## Which biaxial strain in the (010) plane brings Zr2HfSnO8 (Amm2) to the wanted strain normal to the plane?

We calculate the strain normal to the plane of Zr2HfSnO8 (Amm2) with PBE in VASP 6.6.1 at several values of the biaxial strain in the (010) plane, and stop when it reaches -0.5 % within 0.1 %. At present the workflow accepts just the settings -1, -0.5, +0.5 and +1 %.

At -0.5 %, the first calculation yields 0.5 %. The current value is too high, and a crystal that is stretched in a plane usually gets thinner across it. The next run therefore uses +1 % and returns -0.9 %. A straight line through the last two runs reaches the target at about +0.57 %. The nearest available setting is +0.5 %, and it gives -0.5 %. The value is close enough to -0.5 %, so no further runs follow.